We want the strain along [010] under uniaxial stress at which CsSnI2Cl (Pmmm) has a volume per atom of 42.039 Å³, within 0.020 Å³. The calculations for this are done with PET-MAD-S 1.6 in UPET. We can only run the calculations at the following settings: -1.5, -1, -0.5 and 0 %. Values in between are not available.

For a start, we try 0 %, which gives 42.293 Å³. The value so far is too high. Since stretching a crystal usually gives it more volume, the next run uses −0.5 %, and it gives 42.163 Å³. The linear estimate from the last two runs is about −0.98 %. The closest setting we can use is −1 %, which gives 42.027 Å³. We have hit the target of 42.039 Å³ closely enough, so no more runs are needed. In total the search took three runs.